Finding the biaxial strain in the (0001) plane at which GaTlSeS (P3m1) reaches a target minimum direct gap

To find the biaxial strain in the (0001) plane that brings the minimum direct gap of GaTlSeS (P3m1) to 0.38 eV (tolerance 0.02 eV), we ran a series of r2SCAN+rVV10 calculations in VASP. Each structure had been relaxed with PBE+D3(BJ) before the present calculations. Within this study, runs can be made at 0, +0.75, +1.5 and +2.25 % and at no other setting.

Starting from 0 %, we obtain 0.43 eV.
+1.5 % was tried next, because the first run, made at the end of the range of settings, gave a value that was too high and left candidates on one side only. It gave 0.28 eV.
A straight line through the last two runs reaches the target at about +0.50 %. The nearest available setting, +0.75 %, gives 0.34 eV.
Linear interpolation between the results for the adjacent settings 0 % and +0.75 % reaches the target of 0.38 eV at about +0.42 %, but no available setting lies there. Both results fall outside the tolerance, and the closer one, 0.34 eV, belongs to +0.75 %.